**Search over biaxial strain in the (001) plane for a target volume per atom in Ti2GePbO6 (I4mm)**

At which biaxial strain in the (001) plane does the volume per atom of Ti2GePbO6 (I4mm) come to 13.807 Å³, within 0.009 Å³? Calculations with PBE in Quantum ESPRESSO are used to answer this. Only the settings -3, -2, -1 and 0 % were available for the runs.

The search begins at 0 %, with a result of 13.988 Å³. So far the result is too high, and because stretching a crystal usually gives it more volume, the search moves to -1 %. There the calculation gives 13.940 Å³. From a linear estimate through the last two runs, the target lies near -3.8 %, so the next run is at -3 %, the closest setting available. It gives 13.802 Å³. That result lies close enough to 13.807 Å³, so no further run is needed.